This search looks for the biaxial strain in the (0001) plane that gives GaInO3 (P6_3/mmc) a band gap of 3.75 eV ± 0.02 eV. The runs are made with mBJ in VASP 6.6.1. Before these calculations, all crystal structures had been relaxed with PBEsol. Results can be obtained at -2, -1, 0, +1 and +2 % only.

At +2 %, the first calculation gives 3.56 eV. The first run used a setting at one end of the range. Its value was too low. Only settings on one side remain. The next run uses 0 %. It gives 3.75 eV. This is within the tolerance. The search ends.